Screening crystals of space group P3m1 for a given value of mean nearest-neighbour distance

Among 12 crystals of space group P3m1, the aim is to find a crystal with a mean nearest-neighbour distance of 2.8589 Å, within 0.0400 Å. The calculations use r2SCAN+D3(BJ) in VASP and treat one candidate at a time. The candidates are listed below together with their known mean atomic masses.

| candidate | mean atomic mass (u) |
|---|---|
| TaW3SeS7 | 86 |
| PtSnSe4 | 105 |
| ZrSnSe3S | 80 |
| Al2TeSe | 65 |
| B2PN | 17 |
| CdI2 | 122 |
| ZrHfTi2Se8 | 83 |
| ZrHfSnSe6 | 96 |
| AsTeI | 110 |
| TiSnSe3S | 73 |
| HfSnSe3S | 94 |
| Ge2PbC3 | 65 |

In earlier results for crystals of space group P3m1, a larger mean nearest-neighbour distance is mostly found together with a higher mean atomic mass. This helps in picking the next candidate.

The search starts with ZrSnSe3S, which gives a mean nearest-neighbour distance of 2.6564 Å. This is too low, so a crystal with a higher mean atomic mass is next: HfSnSe3S, whose mean atomic mass is 94 u. It gives 2.6445 Å. Against the rule of thumb, HfSnSe3S took the result further from the target. The mean atomic mass is therefore not all that matters, and the search proceeds. With the value too low, a candidate with a higher mean atomic mass follows. AsTeI, whose mean atomic mass is 110 u, gives 2.8770 Å. This is the crystal sought, since its result meets the target of 2.8589 Å.